Screening crystals of three elements for a target effective hole mass

Target: an effective hole mass of 0.64 mₑ, within 0.06 mₑ. Candidates: 13 crystals of three elements. Method: LDA in SIESTA 5.4.2, one candidate per run. All geometries had been optimized with r2SCAN before this work.

Earlier calculations give the band gap of each candidate:

```
candidate	band gap (eV)
Al2In3P5 (R3m)	1.140
Ga3InN4 (Cm)	1.063
Ga3InP4 (P-4m2)	1.265
Cd2SeS (Cm)	0.712
MgPb3S4 (R-3m)	0.313
CaZrO3 (P4mm)	3.235
Cd2SeS (P3m1)	0.550
LiTaO2 (P6_3/mmc)	1.871
MgZn2O3 (Cm)	1.578
Cd2HgF6 (P-3m1)	1.886
TiSiO4 (P-3m1)	3.181
Mg6CdO7 (I4/mmm)	1.450
K3SbS4 (I-43m)	2.066
```

In earlier results for crystals of three elements, a larger effective hole mass mostly comes with a larger band gap. Candidates are chosen with this in mind. A first calculation, for Cd2SeS (Cm), gives 0.26 mₑ. Since the value is too low, we try Al2In3P5. Its band gap of 1.140 eV is larger. The result is 0.22 mₑ. The value for Al2In3P5 moved away from the target. Thus band gap is not the only factor. We go on. Since the value is too low, we try MgZn2O3. Its band gap of 1.578 eV is larger. The result is 0.76 mₑ. By a straight line through the last two points, the target lies near a band gap of 1.481 eV. We take Mg6CdO7, with 1.450 eV, and obtain 0.61 mₑ. Mg6CdO7 meets the target of 0.64 mₑ with 0.61 mₑ. This took four runs.